Target lattice parameter a of ZnH6C2 (P2_1/c): search over pressure

At which pressure does the lattice parameter a of ZnH6C2 (P2_1/c) reach 6.86 Å, within 0.03 Å? This is determined by calculations with HSE06+D3 in VASP. No settings other than 0, 1, 2 and 3 GPa were considered in the calculations.

The first run, at 0 GPa, gives 7.21 Å. The next run used 2 GPa, which gave 6.70 Å. This setting was chosen on the side indicated by physics, since pressure usually shortens the lattice parameters and the preceding value was too high. A linear estimate through the last two results gives about 1.4 GPa. The closest available setting, 1 GPa, is used next and yields 6.87 Å. The target is met: 1 GPa gives 6.87 Å, after three runs in total.